**Candidates for a given maximum gap near the Fermi level among point defects in crystals that contain antimony**

It is to be found which of 12 point defects in crystals that contain antimony reaches a maximum gap near the Fermi level of 0.433 eV to within 0.010 eV. For this, LDA calculations in CP2K are run on one candidate at a time. For each candidate, the change in volume per atom has been determined in earlier calculations. These values are collected in the table below.

```
candidate,crystal structure,defect,change in volume (%)
BiSbTe2Se,R3m,"Br-doped, cell of 30 atoms",0.1
Sb2SeSI2,Pmc2_1,"Bi-doped, cell of 24 atoms",1.9
BSb,zinc blende,"Zn-doped, cell of 54 atoms",1.7
GeSb2Te2Se2,R3m,"P-doped, cell of 28 atoms",-2.0
Al2SbAs,C222,"Ga-doped, cell of 24 atoms",-0.1
Al3GaIn2Sb6,Cm,5.56% Te,1.0
Sb2TeSeS,R3m,"Br-doped, −1.5% biaxial strain in the (0001) plane, cell of 35 atoms",1.0
GeBi3SbTe7,P3m1,"Se-doped, cell of 36 atoms",-0.8
Bi3SbTe6,R3m,16.7% As,-5.7
PbSb2Te4,R-3m,"P-doped, cell of 28 atoms",-2.4
GeBiSbTe4,R3m,"Se-doped, cell of 28 atoms",-1.0
BiSbTeSe2,Cm,"P-doped, cell of 30 atoms",-1.5
```

For point defects in crystals that contain antimony, it is known from earlier results that a larger change in volume per atom mostly goes with a larger maximum gap near the Fermi level. Candidates are chosen with this in mind. A first calculation was made for Se-doped GeBiSbTe4, giving 0.231 eV. To bring the result up, a candidate with a larger change in volume per atom is needed. The next calculation is for Al3GaIn2Sb6 with 5.56% Te, with a change in volume per atom of 1.0 %, and gives 0.427 eV. This crystal is therefore taken to be the one sought, and the search is concluded after two runs.